## Choosing among crystals of three elements by their minimum direct gaps

We search 11 crystals of three elements for a minimum direct gap of 2.021 eV, allowing 0.100 eV. The candidates are calculated one after another with LDA, using GPAW 26.7.0. These calculations use structures that had already been relaxed with PBEsol.

The following table gives the known mean atomic mass for each candidate.

| candidate | mean atomic mass (u) |
|---|---|
| MgZn3O4 (Cm) | 36 |
| ZrSi3O8 (P3m1) | 25 |
| HfTi3O8 (P2/m) | 38 |
| Tl3AsS3 (R3m) | 112 |
| ZnPbSe2 (P3m1) | 108 |
| MgCd2S3 (I-4m2) | 58 |
| NbAgS3 (R3c) | 59 |
| BaTiO3 (P6_3/mmc) | 47 |
| Na2SiO3 (Cmc2_1) | 20 |
| MgZn3O4 (P3m1) | 36 |
| HfSiO4 (I4_1md) | 45 |

In crystals of three elements, as earlier results show, the minimum direct gap is mostly smaller where the mean atomic mass is higher. This points to which candidate to take.

We begin with BaTiO3. Its minimum direct gap comes out as 1.590 eV.

Too low. A lower mean atomic mass should help, so the next candidate is HfTi3O8, with a mean atomic mass of 38 u. It gives 1.979 eV.

Since this result lies within the tolerance, this crystal is the one sought.